### Finding the biaxial strain in the (0001) plane that sets the minimum direct gap of ZrS2 (CdI2 type)

We look for the biaxial strain in the (0001) plane at which ZrS2 (CdI2 type) has a minimum direct gap of 1.23 eV, within 0.01 eV. The runs use LDA (VWN) in FLEUR. Before the calculations, the structures were relaxed with PBE+D3(BJ). The available settings are 0, +0.5, +1 and +1.5 %. No other settings can be run.

A first calculation at 0 % returns 1.30 eV.

The first run used an end setting and gave a value that was too high. Only settings on one side remain. The next is +0.5 %, which gives 1.27 eV.

The linear estimate is about +1.17 %. We use +1 %, the nearest setting, and obtain 1.24 eV.

The target is met at +1 %, with 1.24 eV, after three runs.